Calculations with PBEsol in the unnamed code were used to find the biaxial strain in the (010) plane at which Ba2LaNbO6 (C2/m) has a mean nearest-neighbour distance of 2.158 Å, within 0.002 Å. The accessible settings are restricted to -2.4, -1.6, -0.8 and 0 %.

The starting point was 0 %, which gave 2.168 Å.
So far the result is too high. It is known that stretching a crystal usually moves its atoms apart. The search therefore moves to -1.6 %. There the value is 2.147 Å.
A straight line through the last two runs reaches the target at about -0.76 %. The nearest available setting is -0.8 %, which gave 2.158 Å.
The target of 2.158 Å was met at -0.8 %, with 2.158 Å, after three runs.